The aim was to find the pressure that brings the lattice parameter c of Co4Si3Ge (R3) to 7.6952 Å, within 0.0060 Å. I calculated it with PBEsol in VASP. I can only run the calculation at the following settings: 0, 3, 6 and 12 GPa.

The first run, at 6 GPa, gives 7.6494 Å.

The current value is too low. From physics, pressure usually shortens the lattice parameters. The next setting is therefore 3 GPa, and there the value is 7.6799 Å.

Since the step went the right way but stopped short, I continued to 0 GPa, which gives 7.7119 Å.

Neither 0 GPa nor 3 GPa gives a result within the tolerance, although 7.6952 Å lies between the two, and no setting lies between them. I report 3 GPa as the closest, at 7.6799 Å. A straight line through both results meets 7.6952 Å at about 1.6 GPa.

The following table repeats each run described above, in the sequence in which it was made.

```
pressure (GPa),c (Å)
6,7.6494
3,7.6799
0,7.7119
```